Selecting from crystals of space group P6_3/mmc by maximum zone-centre phonon frequency without LO shift

Target: a maximum zone-centre phonon frequency without LO shift of 174 cm⁻¹, within 10 cm⁻¹, among 10 crystals of space group P6_3/mmc. Candidates are computed one by one using MACE-MPA-0 in MACE.

From earlier calculations, the candidates have the following mean nearest-neighbour distances:

```
candidate  mean nearest-neighbour distance (Å)
CoCuSn                                  2.5582
Hf2InN                                  2.4534
Ti2InGe                                 2.6133
YN                                      2.3256
Ti2VC2                                  2.0790
Li3N                                    2.0526
Ti3Al                                   2.8293
SrGaSn                                  2.9451
NbC                                     2.1296
Li2AuP                                  2.5252
```

Among crystals of space group P6_3/mmc, a larger mean nearest-neighbour distance has mostly gone with a lower maximum zone-centre phonon frequency without LO shift in earlier results. The choice follows this.

Starting with Li3N, the maximum zone-centre phonon frequency without LO shift comes out as 596 cm⁻¹. Too high. Next is SrGaSn, with the larger mean nearest-neighbour distance of 2.9451 Å, giving 180 cm⁻¹. This lies close enough to the target of 174 cm⁻¹, which makes this crystal the answer.